Pressure as a control on the minimum optical phonon frequency of GaCuSe2 (I-42d)

This exercise finds the pressure giving GaCuSe2 (I-42d) a minimum optical phonon frequency of 57 cm⁻¹, within 1 cm⁻¹. All runs are PBEsol calculations in VASP. The choice of settings is limited to 0, 2, 4 and 6 GPa.

The search begins at 0 GPa, with a result of 64 cm⁻¹. The first result, taken at an end of the range, was too high. This leaves only one direction open. Running with 4 GPa gives 57 cm⁻¹. This falls within the tolerance. The search is complete after two runs.